For ZnP2O6 (Cc), I look for the strain along [010] under uniaxial stress that brings the volume per atom to 13.49 Å³, with a tolerance of 0.01 Å³. Each run is a PBEsol calculation in VASP. I can only run the calculation at the following settings: -1, -0.5, 0, +0.5 and +1 %.

A run at +1 % comes first, and it yields 13.52 Å³. My result is too high at this point. Since stretching a crystal usually gives it more volume, the next setting should be 0 %. It gives 13.44 Å³. A linear estimate based on the last two runs gives about +0.63 %. Since +0.5 % is the nearest setting available, I run it and find 13.48 Å³. The result is close enough to the target, so I end the search after three runs.